Calculations with MACE-MPA-0 in MACE 0.3.16 were used to determine the share of N replaced by C for which ZrN (rock salt) reaches a volume per atom of 12.26 Å³, within 0.05 Å³. The available runs are restricted to 0, 25, 50, 75 and 100 %, and intermediate settings were not computed.

A first calculation at 50 % yields 12.58 Å³.

The value is above the target, but a single run gives no direction, so we tried 75 % next and obtained 12.88 Å³.

A straight line through the last two runs reaches the target at about 23 %. The nearest available setting is 25 %, which gives 12.38 Å³.

That step went the right way but not far enough, so we moved further to 0 %, which gives 12.24 Å³.

The target, 12.26 Å³, is thus reached within the tolerance after four runs, and the search ends.

To reach exactly 12.26 Å³, the interpolated setting would be about 3.6 %.

The table below lists all runs described above, in the order in which they were made.

\begin{tabular}{lr}
\hline
share replaced (\%) & volume per atom (Å³) \\
\hline
50 & 12.58 \\
75 & 12.88 \\
25 & 12.38 \\
0 & 12.24 \\
\hline
\end{tabular}